### Matching a wanted formation energy among crystals that contain molybdenum

Here the aim is to find, among 14 crystals that contain molybdenum, one with a formation energy of -0.82 eV/atom, within 0.02 eV/atom. The calculations use r2SCAN+D3(BJ) in VASP 6.6.1 and cover one candidate at a time. The following table collects known values. It lists the volume per atom of each candidate, as found in earlier calculations.

```
candidate   structure  volume per atom (Å³)
Mo4TeSe4S3         Cm                 20.09
TaMoSe2S2        P2/m                 20.01
NbW2MoS8         P3m1                 18.24
WMoSe3S            Pm                 19.87
Mo2TeSe3        P-3m1                 21.61
NbMo3S8         P-6m2                 18.20
Mo2Se3S        Pmn2_1                 19.81
ReMo3Te4S4         Pm                 21.31
WMoSe2S2           Pm                 19.18
W2Mo2Se7S        P3m1                 20.16
TiMoTe2Se2       P3m1                 23.81
MoTeSe           C2/m                 23.13
TaMoSe2S2        P3m1                 19.96
Mo4Te6SeS          Pm                 23.70
```

The choice is guided by earlier results. For crystals that contain molybdenum, those with a larger volume per atom mostly show a higher formation energy. First, NbMo3S8 is calculated. The result is -1.09 eV/atom. The value is too low. So the search moves to a larger volume per atom. The next candidate is W2Mo2Se7S (20.16 Å³), which gives -0.72 eV/atom. A linear estimate from the last two results places the target near a volume per atom of 19.63 Å³. The closest remaining candidate is Mo2Se3S (19.81 Å³). It gives -0.83 eV/atom. So this crystal meets the target of -0.82 eV/atom. The search stops.